Aim: to find which of 10 crystals that contain germanium has a formation energy of -0.4697 eV/atom, within 0.0700 eV/atom. The formation energy is calculated with PBEsol in VASP 6.6.1, one candidate at a time. The volume per atom of each candidate is known from earlier calculations and is listed below.

```
candidate            volume per atom (Å³)
CoPdSi2Ge2 (R-3m)                  15.031
Ge3SnTe2Se2 (R3m)                  25.159
ZrMn2GeO6 (R3)                     10.886
Ge3Sn (P-4m2)                      25.647
CoNiPd2Ge2 (P-6m2)                 12.900
TaSi2Ge2C (Imm2)                   17.503
Nb4Co4SiGe3 (P-43m)                14.812
WGe2SnO8 (Cmm2)                    10.832
Sc2CuGeN4 (P-6m2)                  12.065
TiGe3O6 (P4/mmm)                   10.885
```

Among crystals that contain germanium, earlier calculations indicate that a larger volume per atom usually goes with a higher formation energy, and the search is guided accordingly.

The calculation of WGe2SnO8, as first candidate, yields -1.7503 eV/atom. The result falls short of the target. The next candidate therefore has a larger volume per atom: TaSi2Ge2C (17.503 Å³), which gives 0.2693 eV/atom. Joining the two latest results by a straight line places the target near a volume per atom of 15.062 Å³. CoPdSi2Ge2, with 15.031 Å³, is the nearest remaining candidate and yields -0.3360 eV/atom. Estimate (straight line through the last two results): volume per atom about 14.485 Å³. Nearest remaining: Nb4Co4SiGe3 (14.812 Å³). Result: -0.6140 eV/atom. No crystal was found to meet the target of -0.4697 eV/atom. According to the rule governing the search and the values obtained so far, the required volume per atom lies between 14.812 Å³ and 15.031 Å³, and none of the untried candidates lies within that span. Closest recorded value: -0.3360 eV/atom, for CoPdSi2Ge2.